Finding the thickness of a film with (110) faces at which LiCl (rock salt) reaches a target minimum direct gap

Exercise: at which thickness of a film with (110) faces does the minimum direct gap of LiCl (rock salt) reach 5.26 eV, within 0.01 eV? Calculations with WC in FLEUR answer this. A separate method, PBEsol, was used to relax the structures first. Runs are possible only at 5.4, 9, 12.6 and 16.1 Å.

We begin at 5.4 Å and obtain 4.77 eV.
The first run, at an end of the range, falls short, so the remaining candidates all lie on one side of it. The next, 12.6 Å, yields 5.26 eV.
This is within the tolerance, and the search stops here, after two runs.